The question: which of 8 crystals that contain zinc has a volume per atom of 11.02 Å³, within 0.20 Å³? We calculate the volume per atom with LDA in GPAW, one candidate at a time.

The table below gives the mean atomic mass of each candidate, which is known beforehand.

| candidate | structure | mean atomic mass (u) |
|---|---|---|
| ZrZnAg2 | Heusler | 93 |
| Zn3TeS2 | P3m1 | 65 |
| Zn2PF | P-6m2 | 45 |
| NaZnCO3F | P-6m2 | 24 |
| ZnGeN2 | Pna2_1 | 42 |
| CaZn5 | P6/mmm | 61 |
| HfZnCu2 | Heusler | 93 |
| Zn6Mo | Fm-3m | 70 |

Earlier results give a guide for crystals that contain zinc: when the mean atomic mass is higher, the volume per atom is mostly larger as well. The first candidate is CaZn5, and its volume per atom comes out as 15.87 Å³. Above the target, so we choose NaZnCO3F, whose mean atomic mass of 24 u is lower, and obtain 10.59 Å³. Below the target, so we choose ZnGeN2, whose mean atomic mass of 42 u is higher, and obtain 11.01 Å³. Close enough to 11.02 Å³. This crystal is the one we were after.